# Matching a target maximum zone-centre phonon frequency without LO shift among crystals of three elements

The aim was to find which of 9 crystals of three elements had a maximum zone-centre phonon frequency without LO shift of 394 cm⁻¹, within 30 cm⁻¹. The maximum zone-centre phonon frequency without LO shift was calculated with SevenNet-l3i5 in SevenNet, one candidate at a time.

Before the search, the mean nearest-neighbour distance of each candidate was known from earlier calculations. The values were these.

```
candidate          mean nearest-neighbour distance (Å)
KSmO2 (P6_3/mmc)                                 2.402
Zr4TaC5 (I4/mmm)                                 2.301
TiAlAs2 (P-4m2)                                  2.500
GaBiO3 (P6_3/mmc)                                2.038
ScTaO4 (Cmc2_1)                                  1.970
FeCoNi (I4mm)                                    2.411
Zr3GeO8 (P4/mmm)                                 2.189
Ni4PtGe (P-6m2)                                  2.409
W2MoO9 (Cmmm)                                    1.928
```

For crystals of three elements, earlier results showed that the maximum zone-centre phonon frequency without LO shift was mostly lower where the mean nearest-neighbour distance was larger. The search made use of this.

1. First, Ni4PtGe was calculated, giving 268 cm⁻¹.
2. The value lay below the target. Zr4TaC5, with a smaller mean nearest-neighbour distance of 2.301 Å, was calculated next and gave 588 cm⁻¹.
3. From the last two results, a straight line gave a mean nearest-neighbour distance of roughly 2.366 Å for the target. KSmO2, with 2.402 Å, was nearest among those left and gave 503 cm⁻¹.

The search was stopped at this point. Judged by the results and by the rule behind the search, the crystal sought should have had a mean nearest-neighbour distance from 2.402 Å to 2.409 Å. None of the untried candidates lay within these bounds. The closest value recorded, 503 cm⁻¹, belonged to KSmO2.